## Minimum optical phonon frequency screening across crystals of two elements

Which of these 8 crystals of two elements reaches a minimum optical phonon frequency of 152.5 cm⁻¹, to within 5.0 cm⁻¹? Candidates were calculated one by one, PBEsol in VASP 6.6.1. Earlier calculations give the following mean nearest-neighbour distances for the candidates:

| candidate | structure | mean nearest-neighbour distance (Å) |
|---|---|---|
| LaB6 | Pm-3m | 1.8465 |
| InHg3 | I4/mmm | 3.0804 |
| NiAu3 | Cu3Au type | 2.7917 |
| BeCl2 | P3_121 | 2.0247 |
| Al2Mo | P4/mmm | 2.6460 |
| AlMo3 | P4/mmm | 2.7069 |
| PtRu | R-3m | 2.7113 |
| SiC | Fmmm | 1.7345 |

In crystals of two elements, the mean nearest-neighbour distance and minimum optical phonon frequency have mostly moved in opposite directions in earlier results: a larger mean nearest-neighbour distance, a lower minimum optical phonon frequency. That is used to pick the next candidate.

SiC first: 227.4 cm⁻¹. Too high. Moving to a larger mean nearest-neighbour distance, I ran Al2Mo (mean nearest-neighbour distance 2.6460 Å) and got 156.5 cm⁻¹. That is close enough to 152.5 cm⁻¹ to be within the tolerance, so this crystal is the one sought.